Identifying, among crystals that contain titanium, a crystal with the required formation energy

There are 9 crystals that contain titanium to choose from, and the aim is a formation energy of −0.78 eV/atom, within 0.10 eV/atom. Each candidate's formation energy is computed separately at the MACE-MPA-0 level in MACE.

For each candidate the mean nearest-neighbour distance has been computed before, and the results are set out here.

| candidate | structure | mean nearest-neighbour distance (Å) |
|---|---|---|
| Ti2PdPtSi2 | Pmn2_1 | 2.50 |
| TiGeO4 | Pmmm | 1.93 |
| TiNbC2 | P4/mmm | 2.20 |
| ZrTiO4 | Pmma | 2.01 |
| Ti2TaWN4 | P3m1 | 2.16 |
| ZrTiSi3Ge | C2 | 2.63 |
| SrTiO3 | P3m1 | 2.11 |
| TiPtRu2Si4 | Pm | 2.43 |
| HfTi3 | P6_3/mmc | 2.91 |

The choice is guided by earlier results for crystals that contain titanium, in which the formation energy is mostly higher where the mean nearest-neighbour distance is larger. First in line is TiGeO4, with a calculated formation energy of −2.47 eV/atom. As the result falls short of the target, the next candidate should have a larger mean nearest-neighbour distance. TiPtRu2Si4, with 2.43 Å, yields −0.61 eV/atom. Being too high, the result points towards a smaller mean nearest-neighbour distance. The choice falls on TiNbC2 (2.20 Å), which gives −0.74 eV/atom. This is the crystal that was looked for, and no further candidates need be examined.